## Screening crystals of space group P4/mmm that contain oxygen by bulk modulus

We have 14 crystals of space group P4/mmm that contain oxygen and want one whose bulk modulus is 156.31 GPa, give or take 3.00 GPa. We calculate the bulk modulus for one candidate after another with SevenNet-0 in SevenNet 0.13.0. The table below collects the formation energy of each candidate, as earlier calculations give it.

```
candidate,formation energy (eV/atom)
ZrHfCd2O6,-2.179
LaTiSeO2,-2.357
NaPbO2,-1.180
Sr2IrSnO6,-1.868
Sr2TaSnO6,-2.571
Rb2Sn2O5,-1.496
BaSrTiNbO6,-2.979
Ba2TiNbO6,-2.970
Cs6IBrO2,-1.299
NaLaZr2O6,-3.119
Ba2Sn3PbO9,-1.950
Ba2Nb3PbO9,-2.527
CsLaSn2O6,-2.048
Ba2RuSnO6,-1.988
```

We lean on a trend from earlier results. In crystals of space group P4/mmm that contain oxygen, the ones with a higher formation energy mostly show a lower bulk modulus, and that tells us where to look. We try Rb2Sn2O5 first and find 76.09 GPa. Since we're below the target, we try Sr2TaSnO6, with its lower formation energy of -2.571 eV/atom. It gives 132.13 GPa. We take a linear estimate through the last two results: a formation energy of about -3.035 eV/atom. The best match left is BaSrTiNbO6, at -2.979 eV/atom, which gives 158.90 GPa. That matches what we want, so this crystal is our answer.